### Finding the pressure that gives SnTe (rock salt) the right change in volume per atom

This search looks for the pressure that brings the change in volume per atom of SnTe (rock salt) to -3.1 %, to within 0.1 %, using r2SCAN in VASP. Runs are available at 0.5, 1, 1.5 and 2 GPa and at no other settings.

A first calculation at 0.5 GPa yields -1.1 %. The search began at the edge of the range, where the result turned out too high. That narrowed the options to settings on one side only, and the following run, with 1.5 GPa, gives -3.1 %. This is within the tolerance of the target value, so no further runs are needed.